For Si3GeSn2 (I-4m2), we look for the shear strain between [001] and [110] that gives a band gap of 0.24 eV within 0.03 eV, using vdW-DF calculations in SIESTA 5.4.2. The structures come from a prior relaxation with PBEsol. The setup permits runs at 0, +2.25, +4.5 and +6.75 %. No intermediate or further settings enter the calculation.

We start at +6.75 % and obtain 0.00 eV. The first run uses the outermost setting and returns a value that is too low, so every remaining candidate lies on one side of it. The next run uses +4.5 % and gives 0.19 eV. The value moves toward the target but falls short, so we go further, to +2.25 %, and obtain 0.34 eV. The target of 0.24 eV lies between the results for the neighbouring settings +2.25 % and +4.5 %, but neither result falls within the tolerance. The closest is +4.5 % with 0.19 eV. A straight line between the two results reaches the target at about +3.8 %.

All runs from this protocol appear below, in the order we carry them out.

| strain (%) | band gap (eV) |
|---|---|
| 6.75 | 0.00 |
| 4.5 | 0.19 |
| 2.25 | 0.34 |